Using PBE in CP2K, we calculate the band gap of one candidate after another from 12 crystals of space group Amm2 until one comes within 0.100 eV of 1.998 eV.

For each candidate, the mean nearest-neighbour distance is already known from previous calculations. These values are collected below.

| candidate | mean nearest-neighbour distance (Å) |
|---|---|
| Ba2HfTiO6 | 2.1461 |
| TaWMoAs3 | 2.5850 |
| Mo2Si3Ge | 2.6200 |
| SrTi2PbO6 | 2.0251 |
| Ca2ZrTiO6 | 2.0016 |
| NbGaPb2O6 | 2.0547 |
| GeSiO3 | 1.7687 |
| LiGe2C4 | 1.7225 |
| SrSnS3 | 2.7110 |
| KSn2BiO6 | 2.1671 |
| SrTi2SnO6 | 1.9903 |
| Ni2PtRu3Si3 | 2.3405 |

Since earlier results for crystals of space group Amm2 show the band gap mostly to be smaller when the mean nearest-neighbour distance is larger, the candidates are chosen with this in mind.

The first candidate is KSn2BiO6, whose band gap comes out as 0.579 eV.

As the result lies below the target, the next choice is GeSiO3, with a smaller mean nearest-neighbour distance of 1.7687 Å. It gives 2.751 eV.

Assuming a straight line through the last two results gives an estimated mean nearest-neighbour distance of 1.9068 Å. Of the candidates still open, SrTi2SnO6, with 1.9903 Å, is closest. It gives 2.023 eV.

The result fits the target, so this is the crystal in question. In all, three runs were made.